### Which of the molybdenum-doped crystals reaches the target change in volume per atom

Which of 13 molybdenum-doped crystals reaches a change in volume per atom of 2.41 % within 0.10 %? We answer this by calculating each candidate in turn with EAM in LAMMPS 22 Jul 2025.

Previous calculations supply the distance to the site's neighbours for each candidate, listed here.

<table>
<tr><th>candidate</th><th>crystal structure</th><th>defect</th><th>mean distance to neighbours (Å)</th></tr>
<tr><td>Ta</td><td>bcc</td><td>Mo-doped, cell of 32 atoms</td><td>2.87</td></tr>
<tr><td>Ni</td><td>fcc</td><td>Mo-doped, cell of 27 atoms</td><td>2.52</td></tr>
<tr><td>W</td><td>bcc</td><td>Mo-doped, cell of 32 atoms</td><td>2.74</td></tr>
<tr><td>TiAu4</td><td>I4/m</td><td>Mo-doped, cell of 30 atoms</td><td>2.89</td></tr>
<tr><td>TaCo2</td><td>cubic Laves</td><td>Mo-doped, cell of 24 atoms</td><td>2.47</td></tr>
<tr><td>Fe2Ni</td><td>CdI2 type</td><td>Mo-doped, cell of 27 atoms</td><td>2.53</td></tr>
<tr><td>Cu</td><td>fcc</td><td>Mo-doped, cell of 27 atoms</td><td>2.59</td></tr>
<tr><td>ZrNi5</td><td>F-43m</td><td>Mo-doped, cell of 24 atoms</td><td>2.75</td></tr>
<tr><td>Fe2Co3Ni3</td><td>P-4m2</td><td>Mo-doped, cell of 32 atoms</td><td>2.56</td></tr>
<tr><td>Co3W</td><td>P6_3/mmc</td><td>Mo-doped, cell of 24 atoms</td><td>2.60</td></tr>
<tr><td>ZrFe2</td><td>cubic Laves</td><td>Mo-doped, cell of 24 atoms</td><td>2.49</td></tr>
<tr><td>Ti</td><td>hcp</td><td>Mo-doped, cell of 36 atoms</td><td>2.92</td></tr>
<tr><td>FeNi3</td><td>I4/mmm</td><td>Mo-doped, cell of 32 atoms</td><td>2.54</td></tr>
</table>

Earlier results for molybdenum-doped crystals show that those with a larger distance to the site's neighbours mostly have a smaller change in volume per atom. This guides the choice of candidates.

For Mo-doped Ta, the first candidate, we obtain a change in volume per atom of −0.49 %.

The value falls short, so we move to Mo-doped TaCo2, with a smaller distance to the site's neighbours of 2.47 Å. It returns 2.32 %.

It is the crystal the search is after, so no further candidate is checked.